Finding the strain along [001] under uniaxial stress that gives Al2Ga2PN3 (Cm) a chosen transverse strain

This search looks for the strain along [001] under uniaxial stress that gives Al2Ga2PN3 (Cm) a transverse strain of 0.217 % ± 0.040 %. The runs are made with r2SCAN in VASP 6.6.1. The available settings are limited to -2, -1, +1 and +2 %.

The search begins at −2 %, which gives 0.453 %. So far the value is too high. It is known that a crystal that is stretched in one direction usually shrinks across it. This points to +1 % as the next setting. The result is −0.211 %. By a straight line through the last two results, the target lies at about −0.9 %. The nearest setting available is −1 %. There the result is 0.225 %. The result is close enough to the target. No further runs are needed.